# Search over share of Cl replaced by F for the target lattice parameter a of LiCl (rock salt)

At what share of Cl replaced by F does the lattice parameter a of LiCl (rock salt) reach 4.6472 Å, within 0.0500 Å? Calculations with PBEsol in VASP were used to find out. Calculations are available only at the following settings: 0, 25, 50, 75 and 100 %.

At 25 %, the starting point, the result is 4.8815 Å. The value is above the target. With only one point the direction is not yet known, so we tried 75 % next and got 4.3802 Å. From the last two runs, a linear estimate places the target at about 48 %. At 50 %, the closest available setting, the result is 4.6608 Å. The search is finished: the result lies within the tolerance, reached in three runs.